Finding the biaxial strain in the (111) plane that gives ZrCr2 (cubic Laves) a prescribed volume per atom

For ZrCr2 (cubic Laves), the volume per atom depends on the biaxial strain in the (111) plane. The aim is to find the setting that gives 14.558 Å³ within a tolerance of 0.030 Å³, and PBEsol calculations in VASP are used for this. The settings at which a calculation may be performed are restricted to -1.5, 0, +1.5 and +3 %.

The first run, at -1.5 %, gives 14.389 Å³.

It is known that stretching a crystal usually gives it more volume. With the current value too low, the setting is therefore moved to +1.5 %, and 14.760 Å³ is obtained.

From a linear estimate based on the last two results, the target should be reached near -0.1 %. The run is therefore made at 0 %, the closest setting available, and 14.579 Å³ is obtained.

The result agrees with the target within the tolerance, so the search is stopped after three runs.